Identifying a crystal with a prescribed density among crystals that contain indium

The goal was to identify which of 12 crystals that contain indium has a density of 5.057 g/cm³ to within 0.300 g/cm³. For this purpose, the density was calculated with PBEsol in SIESTA 5.4.2, one candidate after another. The mean atomic mass of each candidate is already known and is listed in the following table.

```
candidate       structure  mean atomic mass (u)
AlGa3InP5             R3m                  50.6
In2Se               Pn-3m                 102.9
In2CuAgPd4             Pm                 103.3
In2CuAgSe4           Ama2                  89.6
Ga4InSb3As2           R3m                  90.9
GaInSbAs             Pmm2                  95.3
InAgAu4                R3                 168.4
InN             rock salt                  64.4
InAgSO               P2/m                  67.7
InCuAu       half-Heusler                 125.1
InCuSn                 Cm                  99.0
Al5In2               C2/m                  52.1
```

Earlier results for crystals that contain indium show that those with a higher mean atomic mass mostly also have a higher density, and this trend guided the choice among the candidates.

1. We began with AlGa3InP5, for which the calculation yields 3.887 g/cm³.
2. The value falls short of the target, and we therefore selected InN, whose mean atomic mass of 64.4 u is higher. Its calculation gives 8.336 g/cm³.
3. A straight line through the last two results puts the target at a mean atomic mass of about 54.2 u. Of the candidates left, Al5In2 comes nearest, with 52.1 u. It gives 4.455 g/cm³.

The search does not yield a crystal with the desired properties. On the basis of the results already in hand and the rule that directed the choice of candidates, such a crystal would have a mean atomic mass from 52.1 u to 64.4 u, but none of the untried candidates lies in this range. The nearest approach to it came from Al5In2, with 4.455 g/cm³.